## Target mean nearest-neighbour distance for Mo2Te3Se (P3m1): search over pressure

The search looks for the pressure that brings the mean nearest-neighbour distance of Mo2Te3Se (P3m1) to 2.661 Å within 0.001 Å, using rev-vdW-DF2 calculations in VASP. Only the settings 0, 1, 2 and 4 GPa are available for runs.

Starting at 0 GPa, the result is 2.672 Å. The value is too high, and pressure usually brings the atoms closer together. The next setting is therefore 1 GPa, with a result of 2.666 Å. Drawing a straight line through the last two runs puts the target at about 1.8 GPa. The run at 2 GPa, nearest to it, gives 2.661 Å. That is close enough to 2.661 Å, and no further runs are made.